## Matching a wanted maximum lasting d-shell moment among crystals that contain iron

The task: find among 9 crystals that contain iron one whose maximum lasting d-shell moment is 1.844 μB, within 0.090 μB. I worked through the candidates one at a time with PBEsol+DMFT in w2dynamics. The atomic positions and cells had been relaxed with PBEsol before I ran these calculations. DMFT describes the paramagnet at 600 K. For each candidate, the maximum instantaneous d-shell moment is known from earlier calculations. Here are the values.

```
candidate,structure,max. instantaneous moment of a d shell (μB)
FeCo5,P-62m,2.23
MnFeRhSi,F-43m,3.57
Fe6SiPb,R-3m,2.59
Ba2FePbO6,Fm-3m,3.69
Al2Fe4Co,R-3m,2.35
FeRu7,Fm-3m,2.12
Fe2CoPd,I4/mmm,2.63
Fe3Co2,I4/mmm,2.59
YFe2,cubic Laves,2.09
```

Earlier results for crystals that contain iron show that those with a larger maximum instantaneous d-shell moment mostly have a larger maximum lasting d-shell moment, and I used this to guide my choice.

1. The first candidate is Fe3Co2, and its maximum lasting d-shell moment comes out as 2.270 μB.
2. Since the value is too high, I chose FeCo5, with a maximum instantaneous d-shell moment of 2.23 μB, which is smaller. The result is 1.422 μB.
3. A linear estimate points to a maximum instantaneous d-shell moment of roughly 2.41 μB. Among the remaining crystals, Al2Fe4Co is closest at 2.35 μB, and its result is 1.848 μB.

That value is what I was looking for, so the search ends with this crystal.